**Finding the biaxial strain in the (11-20) plane that gives MgSnN2 (P3m1) a target volume per atom**

Using WC in SIESTA 5.4.2, the biaxial strain in the (11-20) plane was adjusted from run to run to bring the volume per atom of MgSnN2 (P3m1) to 14.191 Å³, within 0.030 Å³. The available settings are limited to -1.6, -0.8, 0, +0.8 and +1.6 %.

The search begins at 0 %, which yields 14.451 Å³. The value so far is too high. Since stretching a crystal usually gives it more volume, the next run used −1.6 %, which gave 14.184 Å³. This meets the target within the tolerance, and the search finished after two runs. Between the runs, an interpolated estimate for exactly 14.191 Å³ is −1.558 %.